The target was a density of 9.12 g/cm³ for Fe3Co2Cu7 (P-4m2), with a tolerance of 0.03 g/cm³, and the setting to find was the pressure. All runs used PBEsol in GPAW. Only the settings 0, 4, 8 and 16 GPa were available for runs, so I could not check anything in between.

I started at 16 GPa, which gave 9.61 g/cm³.
Since pressure raises the density and the current value was too high, the next run went to 8 GPa. That run gave 9.29 g/cm³.
From a linear estimate based on the last two runs, the target lay at about 3.8 GPa. I used 4 GPa, the nearest setting available, and got 9.12 g/cm³.
That was within the tolerance of the target, so the search stopped there.